Screening sheets that contain scandium for a target energy above the bulk

Among 9 sheets that contain scandium, one with an energy above the bulk of 0.516 J/m² (tolerance 0.006 J/m²) is sought. Candidates are calculated one after the other with rev-vdW-DF2 in VASP 6.6.1. Previous calculations have established the mean nearest-neighbour distance of each candidate. These values are collected here.

<table>
<tr><th>candidate</th><th>form</th><th>mean nearest-neighbour distance (Å)</th></tr>
<tr><td>Sc2Te2S</td><td>2 layers</td><td>2.71</td></tr>
<tr><td>Sc4Te5Se</td><td>2 layers</td><td>2.80</td></tr>
<tr><td>ScGe2SbSe5</td><td>single layer</td><td>2.76</td></tr>
<tr><td>Sc2Ge2Se5</td><td>2 layers</td><td>2.72</td></tr>
<tr><td>ScSiTe3</td><td>2 layers</td><td>2.57</td></tr>
<tr><td>ScGeBiTe4</td><td>2 layers</td><td>2.96</td></tr>
<tr><td>ScInSe3</td><td>2 layers</td><td>2.60</td></tr>
<tr><td>ScAlCl6</td><td>2 layers</td><td>2.36</td></tr>
<tr><td>Sc2Te2Se</td><td>2 layers</td><td>2.83</td></tr>
</table>

In earlier results for sheets that contain scandium, crystals with a larger mean nearest-neighbour distance were mostly found to have a higher energy above the bulk. This is taken into account when selecting the next candidate.

1. The first candidate is Sc2Te2S, and its energy above the bulk comes out as 0.332 J/m².
2. Since the value is too low, the next candidate is ScGeBiTe4, with a larger mean nearest-neighbour distance of 2.96 Å. Its result is 0.513 J/m².

The search is complete after two runs, with this crystal as the result.